The question is at what share of S replaced by Se the density of CdHg5S6 (Pm) reaches 6.76 g/cm³, to within 0.02 g/cm³. It is answered by calculations with PBE in the unnamed code. For reference, the available settings are 0, 16.7, 50, 83.3 and 100 %, and no others.

A first calculation at 50 % comes out at 7.01 g/cm³.

The value is above the target. With only one point the direction is unknown, so we try 100 %, which gives 7.21 g/cm³.

Moving that way took us away from the target. At 0 %, on the other side, the result is 6.77 g/cm³.

That meets the target: 0 %, with 6.77 g/cm³, after three runs in all.